Exercise: find the biaxial strain in the (010) plane for which the volume per atom of TaAlO4 (Pbcn) equals 9.821 Å³ to within 0.020 Å³. We use PBEsol, as implemented in the unnamed code. The allowed settings are -1.6, -0.8, 0, +0.8 and +1.6 %, and no others.

At 0 %, the calculation gives 10.021 Å³. The value so far is too high. We know that stretching a crystal usually gives it more volume. This tells us which side to search. The next setting is -0.8 %, and it gives 9.927 Å³. We draw a straight line through the last two results. It meets the target near -1.70 %. We run at -1.6 %, the closest setting, and get 9.835 Å³. That is close enough to 9.821 Å³. No further run is needed.